**Selecting a crystal with a set maximum zone-centre phonon frequency without LO shift from crystals that contain titanium**

Among 12 crystals that contain titanium, the workflow seeks one with a maximum zone-centre phonon frequency without LO shift within 20.00 cm⁻¹ of 375.69 cm⁻¹, calculating the maximum zone-centre phonon frequency without LO shift with MACE-MPA-0 in MACE 0.3.16 for one candidate at a time.

The following table gives the mean atomic mass of every candidate, known in advance.

| candidate | mean atomic mass (u) |
|---|---|
| HfTiMoN3 (I4mm) | 60.7 |
| TiCO4 (I4_1/amd) | 20.6 |
| ZrTi5CrN7 (I4mm) | 34.3 |
| Ti2SnPb3O9 (Cmmm) | 65.3 |
| TiZnO3 (Pna2_1) | 32.2 |
| TiNiSi4 (Amm2) | 36.5 |
| Zr2TiTaSi4 (Pmm2) | 65.5 |
| TiTaAl2 (Cmmm) | 70.7 |
| MgTi2Ga (I-4m2) | 47.4 |
| TiCo8Mo3 (P-4m2) | 67.3 |
| BaSrZrTiO6 (Pmmm) | 46.0 |
| TiWN2 (R-3m) | 64.9 |

Within crystals that contain titanium, candidates with a higher mean atomic mass have mostly shown a lower maximum zone-centre phonon frequency without LO shift in earlier results, which directs the selection.

The first candidate is Ti2SnPb3O9, with a maximum zone-centre phonon frequency without LO shift of 769.29 cm⁻¹. Next, with a higher mean atomic mass: TiTaAl2 (70.7 u), giving 271.84 cm⁻¹. The last two results give a linear estimate of about 69.6 u for the mean atomic mass, so TiCo8Mo3, at 67.3 u, is next. It gives 308.90 cm⁻¹. Since the value is too low, the next candidate is Zr2TiTaSi4, whose mean atomic mass is lower (65.5 u). Result: 348.50 cm⁻¹. After four runs, the search stops with no crystal found. The results and the guiding rule place the required mean atomic mass between 65.3 u and 65.5 u. None of the remaining candidates lies there, and the nearest value obtained is 348.50 cm⁻¹, for Zr2TiTaSi4.